**Strain along [110] under uniaxial stress at which SiO2 (P4_12_12) attains the wanted volume per atom**

Sought is the strain along [110] under uniaxial stress at which SiO2 (P4_12_12) has a volume per atom of 15.087 Å³, within 0.030 Å³. Calculations with PET-OMat-S in UPET 0.3.1 are used. The settings available for runs are limited to -2, -1, 0, +1 and +2 %.

A first run is made at 0 %, giving 15.322 Å³. It is known that stretching a crystal usually gives it more volume. With the current value too high, -2 % was therefore chosen next, and 14.995 Å³ was obtained. Linear estimation from the last two runs gives about -1.4 %. The run is made at -1 %, the closest available, with the result 15.140 Å³. The target of 15.087 Å³ is bracketed by the adjacent settings -2 % and -1 %, neither of which is close enough. The best available result is therefore 15.140 Å³, from -1 %. A straight line between the two results reaches 15.087 Å³ at approximately -1.4 %.

All runs described above are listed below in the order in which they were made.

| strain (%) | volume per atom (Å³) |
|---|---|
| 0 | 15.322 |
| -2 | 14.995 |
| -1 | 15.140 |